## Finding the pressure that gives Cs2Ge2Br3Cl3 (P-4m2) a chosen density

This section searches for the pressure that brings the density of Cs2Ge2Br3Cl3 (P-4m2) to 4.073 g/cm³, to within 0.010 g/cm³, using PBE calculations in GPAW 26.7.0. Calculations can be run only at the settings 0, 0.5, 1, 1.5 and 2 GPa, so the answer has to be taken from among these values.

The search starts at 0 GPa, with a result of 3.809 g/cm³. Here the value is too low, and pressure raises the density. This points to 1 GPa as the next setting, which yields 3.952 g/cm³.

Following a straight line through the last two runs, the target lies near 1.85 GPa. The next run uses 2 GPa, the nearest setting, and gives 4.079 g/cm³. The result lies within the tolerance, and the search stops here.